Calculations with LDA in GPAW 26.7.0 were used to determine the pressure at which Al4Te2SeS (P3m1) attains a volume per atom of 24.49 Å³, within 0.07 Å³. Within this study, runs can be made at 0, 0.5, 1 and 2 GPa and at no other setting.

Starting from 0.5 GPa, we obtain 25.41 Å³. At this stage the result was too high. It is known that pressure lowers the volume per atom, so 2 GPa was chosen next, giving 24.45 Å³. Since this result is within the tolerance, no further runs were needed. In total, the search took two runs.